We want the biaxial strain in the (10-10) plane that brings the density of NiTe2 (CdI2 type) to 8.10 g/cm³, give or take 0.02 g/cm³. Calculations with LDA, run in SIESTA, are used to find it. For reference, the available settings are -1.5, -0.75, 0, +0.75 and +1.5 %, and no others.

The first run, at +1.5 %, gives 7.83 g/cm³.

Current result too low. Physically, stretching a crystal usually lowers its density. That points towards 0 %, which returns 7.97 g/cm³.

Drawing a straight line through the last two points puts the target near −1.39 %. We run the nearest available setting, −1.5 %, and get 8.13 g/cm³.

The target lies between the results at −1.5 % and 0 %, so the next run is at −0.75 %, between the two. It gives 8.05 g/cm³.

Neither −1.5 % nor −0.75 % is close enough, although 8.10 g/cm³ lies between their results and no setting exists in between. The nearer of the two is −1.5 %, at 8.13 g/cm³. A linear estimate gives roughly −1.22 % for the target.

All runs so far, in the order they were made:

<table>
<tr><th>strain (%)</th><th>density (g/cm³)</th></tr>
<tr><td>1.5</td><td>7.83</td></tr>
<tr><td>0</td><td>7.97</td></tr>
<tr><td>−1.5</td><td>8.13</td></tr>
<tr><td>−0.75</td><td>8.05</td></tr>
</table>